We searched 16 crystals of 5 elements for one with a volume per atom of 34.9 Å³, within 0.7 Å³, calculating the volume per atom of each candidate in turn with MACE-MPA-0 in MACE 0.3.16.

The known mean atomic mass of each candidate is given below.

| candidate | mean atomic mass (u) |
|---|---|
| SrTiNbSnO6 (F-43m) | 44.3 |
| AlGaInBiSb4 (I-4) | 113.4 |
| Mg2Zn3CdTe2Se4 (Cm) | 77.4 |
| AlGaInSbN2 (Cm) | 60.2 |
| Hf3W2MoC3N3 (P31m) | 89.8 |
| ScAlGaInN4 (P2/m) | 39.1 |
| SrCaZrTiO6 (P4_2/m) | 36.3 |
| BaSrFeBiSe6 (F-43m) | 96.4 |
| Ba2Ca2CdPd3O8 (P4/mmm) | 57.2 |
| Sr2ZrSnS2O4 (I4/m) | 51.3 |
| BaSrHfTiO6 (F-43m) | 54.7 |
| VW3MoC4N (Cm) | 76.0 |
| Sc2NbVAl4Sb4 (C222) | 69.1 |
| BaSr2Sn4PbO12 (P4/mmm) | 59.3 |
| LaScCu2Te2O2 (P4mm) | 74.8 |
| Sc2Zn2AlGaO8 (Pm) | 31.8 |

Among crystals of 5 elements, earlier results indicated that the volume per atom was mostly larger where the mean atomic mass was higher. The search was guided by this.

1. The search began with VW3MoC4N. Its volume per atom was calculated as 10.0 Å³.
2. The value fell short of the target, so the search turned to a crystal with a higher mean atomic mass, AlGaInBiSb4 at 113.4 u. The result was 34.4 Å³.

This crystal met the requirement, and no further candidates were checked.